We sought the biaxial strain in the (0001) plane at which the static permittivity of MgSiO3 (R3c) reaches 12.9, within 0.2, using PBE calculations in VASP 6.6.1. Runs can be carried out only at -2.4, -1.2, 0, +1.2 and +2.4 %, with no intermediate settings.

A first calculation at 0 % gives a value of 14.0.

This exceeds the target, so a second run at +1.2 % was needed to see which way to proceed, and it gives 15.2.

The linear estimate based on the last two runs is about −1.1 %, and the closest setting that can be used, −1.2 %, gives 12.9.

The result lies close enough to 12.9 to fall within the tolerance, and no further runs are needed.